Here 10 crystals that contain iron are searched for a volume per atom of 12.682 Å³, within 0.100 Å³. PET-OMat-S runs in UPET 0.3.1 take them one after another. For all candidates, the mean atomic mass is available beforehand:

```
candidate    structure  mean atomic mass (u)
Fe2CoPt5        I4/mmm                 143.3
FeCoNi2           Pmmm                  58.0
LaFeO3            P3m1                  48.6
FeNiSi2         Pmn2_1                  42.7
Fe2CoPd            R3m                  69.3
FeSn2           I4/mcm                  97.8
FeRuBi2O6           R3                  67.1
Fe9CoPt2          P2/m                  79.3
FeCoB             Ima2                  41.9
MnFe2Co3Ni6       Pmm2                  58.0
```

For crystals that contain iron, a higher mean atomic mass has mostly come with a larger volume per atom in earlier results, and the choice uses this.

First up: FeCoNi2. Result: 11.027 Å³. Below target, so Fe2CoPd is chosen for its higher mean atomic mass of 69.3 u. It yields 12.658 Å³. With this result, the crystal sought is identified.